We look for the share of Sb replaced by P that brings the mean nearest-neighbour distance of Al2InBSb4 (Pmm2) to 2.23 Å, within 0.01 Å, using PBEsol calculations in VASP 6.6.1. We can compute the crystal only at 0, 25, 50, 75 and 100 %.

The first run, at 100 %, gives 2.20 Å. The search starts at an extreme setting, and the value there is too low. That leaves only one direction to go. Setting 50 % comes next and yields 2.33 Å. Since the runs at 50 % and 100 % bracket the target, the next one goes to 75 %, which yields 2.23 Å. This result lies close enough to the target of 2.23 Å, and the search ends after three runs.